### Lattice parameter a of SiC (zinc blende) as a function of share of Si replaced by Sn

We look for the share of Si replaced by Sn that brings the lattice parameter a of SiC (zinc blende) to 4.905 Å (tolerance 0.030 Å), calculating with PBE in GPAW 26.7.0. Only the settings 0, 25, 50, 75 and 100 % are available for runs.

At 50 %, the calculation gives 4.725 Å. The value is too low. With a single point the direction is unclear, so we try 75 %, which gives 4.899 Å. This matches the target of 4.905 Å within tolerance. The search stops after two runs.